# Screening crystals that contain gallium for a set formation energy

Which of 11 crystals that contain gallium has a formation energy of -2.802 eV/atom, within 0.100 eV/atom? We calculate the formation energy of one candidate at a time with PBEsol in ABINIT 10.8.3.

The search can draw on the mean atomic mass, known for all candidates and listed below.

| candidate | mean atomic mass (u) |
|---|---|
| GaHO2 (P2_13) | 25.7 |
| Ga2In2AsP3 (Pm) | 67.1 |
| NbGaO4 (P-4m2) | 37.8 |
| TiAlGa2O6 (R3) | 31.0 |
| AlGaPN (Pmc2_1) | 35.4 |
| YGaO3 (P6_3/mmc) | 41.3 |
| AlGaAg2Se4 (I-4) | 78.5 |
| Ga2Pt (P4/mmm) | 111.5 |
| SrCaTaGaO6 (I-4) | 47.4 |
| AlGa2Sb2P (I-4m2) | 73.5 |
| AlGaIn6P8 (Pm) | 64.6 |

Earlier results for crystals that contain gallium show that those with a higher mean atomic mass mostly have a higher formation energy as well. This trend guides the choice of candidates.

1. Ga2Pt goes first, with a formation energy of -0.310 eV/atom.
2. To bring the value down, we try SrCaTaGaO6, with a mean atomic mass of 47.4 u, which is lower. It returns -2.856 eV/atom.

The result meets the target of -2.802 eV/atom, so this crystal is the answer.